# Biaxial strain in the (110) plane as a control on the in-plane stress of Ba2TiSnO6 (P4/mmm)

Which biaxial strain in the (110) plane gives Ba2TiSnO6 (P4/mmm) an in-plane stress of −2.677 GPa, within 0.300 GPa, is the question here, and calculations with rigid-ion Morse in LAMMPS 22 Jul 2025 settle it. We restrict the runs to -1, -0.5, +0.5 and +1 %, and no intermediate settings are computed.

We begin at −1 % and obtain −3.397 GPa.

The value so far is too low. Since more stretching needs more tensile stress, the search moves to −0.5 %, which gives −1.666 GPa.

No available setting meets the target. The target of −2.677 GPa lies between the results for −1 % and −0.5 %, which are neighbours, and −1 % comes closest with −3.397 GPa. Linear interpolation between them places the target near −0.79 %.